Question: what isotropic strain gives SiC (wurtzite) a minimum direct gap of 3.78 eV, within 0.01 eV? The runs below use LDA as implemented in the unnamed code. I can run calculations only at the following settings: 0, +0.6, +1.2, +1.8, +2.4 and +3 %.

My first run is at +3 %. It gives 3.74 eV.

My first run used the setting at one end of the range, and its result came out too low. That leaves only settings on one side, so I ran +1.8 % next, which gives 3.81 eV.

The linear estimate from the last two runs is about +2.31 %. I run the closest setting, +2.4 %, and get 3.78 eV.

It matches the target of 3.78 eV within the tolerance. Search complete.